We look for the strain along [0001] under uniaxial stress that brings the volume per atom of Zn3GaInO6 (R3m) to 12.35 Å³ (tolerance 0.01 Å³), calculating with PBE in VASP 6.6.1. The calculations can be run at 0, +1, +2 and +3 % and at no other settings.

At 0 %, the calculation gives 12.30 Å³. Stretching a crystal usually gives it more volume. With the value so far too low, the search continues at +2 %, which yields 12.40 Å³. A linear estimate from the last two points puts the target near +1.0 %. We run at +1 %, the closest setting, and get 12.35 Å³. That is close enough to the target of 12.35 Å³, and no further runs are needed.